Search among crystals of space group Pmm2 that contain carbon for a target mean nearest-neighbour distance

From a set of 14 crystals of space group Pmm2 that contain carbon, a crystal with a mean nearest-neighbour distance of 2.295 Å, allowing a deviation of 0.010 Å, is to be found. Each candidate is calculated individually in GPAW 26.7.0 at the PBE level. The following table gives the known mean atomic mass of every candidate.

<table>
<tr><th>candidate</th><th>mean atomic mass (u)</th></tr>
<tr><td>ZrSi5Ge2C4</td><td>35</td></tr>
<tr><td>Cd6B2C3O3</td><td>56</td></tr>
<tr><td>Si5Ge2SnC4</td><td>38</td></tr>
<tr><td>Ti2V2CN3</td><td>31</td></tr>
<tr><td>HfTaSnC</td><td>123</td></tr>
<tr><td>WMoSiC</td><td>80</td></tr>
<tr><td>TaNbC2</td><td>74</td></tr>
<tr><td>Ta3NbC4</td><td>85</td></tr>
<tr><td>Hf2Ti2CN3</td><td>63</td></tr>
<tr><td>ZrSiSnC</td><td>63</td></tr>
<tr><td>Ti2Ta2CN3</td><td>64</td></tr>
<tr><td>SnGeSiC</td><td>58</td></tr>
<tr><td>ZrSi4Ge4SnC2</td><td>53</td></tr>
<tr><td>HfGeSnC</td><td>95</td></tr>
</table>

The choice of candidates is guided by earlier results for crystals of space group Pmm2 that contain carbon, in which a higher mean atomic mass mostly goes with a larger mean nearest-neighbour distance.

1. For Ta3NbC4, the first candidate, the calculated mean nearest-neighbour distance is 2.273 Å.
2. This result is below the target, so a crystal with a higher mean atomic mass is taken next: HfGeSnC, whose mean atomic mass is 95 u. It gives 2.305 Å.

With this result inside the tolerance, the crystal is identified as the one sought, after two runs.